This search targets a uniaxial stress of 1.498 GPa, within 0.300 GPa, for LiAl (Fd-3m). The variable is the strain along [111] under uniaxial stress, and PW91 calculations in VASP supply each value. We restrict the runs to -3, -1.5, +1.5 and +3 %, and no intermediate settings are computed.

A first run at -1.5 % returns -1.775 GPa. The search now has a value that is too low. Because more stretching needs more tensile stress, it turns to +3 %, and this run produces 3.007 GPa.

Drawing a straight line through the two latest results puts the target near +1.6 %. At +1.5 %, the closest setting on offer, the result is 1.566 GPa. The value now falls within the tolerance, which ends the search after three runs.